Which of 10 crystals of three elements has a band gap of 1.895 eV, within 0.200 eV, is examined here with G0W0@PBE in VASP 6.6.1, the band gap being calculated for one candidate at a time. The geometries used here had been obtained beforehand by relaxation with PBEsol.

Known values of the mean atomic mass for the candidates are collected in the following table.

```
candidate         mean atomic mass (u)
ZrHfO4 (P-4m2)                    55.6
AlGa2Sb3 (I-4m2)                  88.6
NaAsF6 (Fm-3m)                    26.5
AlAuF4 (Cmmm)                     50.0
ZrSiC2 (P6_3mc)                   35.8
GaAlP2 (Pmn2_1)                   39.7
Ga3As2P (I-4m2)                   65.0
HgPbSe2 (P3m1)                   141.4
AlB2As3 (I-4m2)                   45.6
MgSnN2 (I-42d)                    42.8
```

The choice of candidates was guided by earlier results for crystals of three elements, according to which those with a higher mean atomic mass mostly show a smaller band gap.

For AlAuF4, the first crystal calculated, the band gap comes out as 2.815 eV.

To lower the result, a crystal with a higher mean atomic mass is selected: ZrHfO4 (55.6 u). Its calculation yields 5.889 eV.

Contrary to expectation, the calculation of ZrHfO4 moves the result away from the target. The mean atomic mass is thus not all that counts, and the search is continued. To lower the result, a crystal with a higher mean atomic mass is selected: AlGa2Sb3 (88.6 u). Its calculation yields 1.054 eV.

To raise the result, a crystal with a lower mean atomic mass is selected: Ga3As2P (65.0 u). Its calculation yields 1.747 eV.

The target of 1.895 eV is reached within the tolerance, and the search was completed after four runs with this crystal.